# Target Young's modulus among crystals of space group Cm that contain phosphorus

Which of 12 crystals of space group Cm that contain phosphorus has a Young's modulus of 59.22 GPa within 3.00 GPa is determined by PET-MAD-S 1.6 calculations in UPET, one candidate at a time.

Earlier calculations provide the formation energies below for the candidates.

| candidate | formation energy (eV/atom) |
|---|---|
| Ga6As3P2N | -0.35 |
| AlGa2SbP2 | -0.43 |
| In6Sb3As2P | -0.28 |
| Ga6Sb3As2P | -0.31 |
| GaBP2 | -0.36 |
| Al2AsP | -0.67 |
| AlGaIn4P6 | -0.44 |
| AlInSbP | -0.33 |
| Ga7AsP6 | -0.51 |
| In8AsP7 | -0.38 |
| AlGa4P4N | -0.52 |
| In4AsP3 | -0.37 |

Among crystals of space group Cm that contain phosphorus, a higher formation energy has mostly gone with a lower Young's modulus in earlier results. The search uses this as a guide. In8AsP7 comes first and gives 75.51 GPa. The value is above the target. A candidate with a higher formation energy, Ga6As3P2N at -0.35 eV/atom, gives 120.91 GPa. The result for Ga6As3P2N moved away from the target, against the rule of thumb, so the formation energy does not decide alone. The search continues. To lower the result, In6Sb3As2P is chosen for its higher formation energy of -0.28 eV/atom. It gives 59.42 GPa. The result is within tolerance, and the search ends with this crystal after three runs.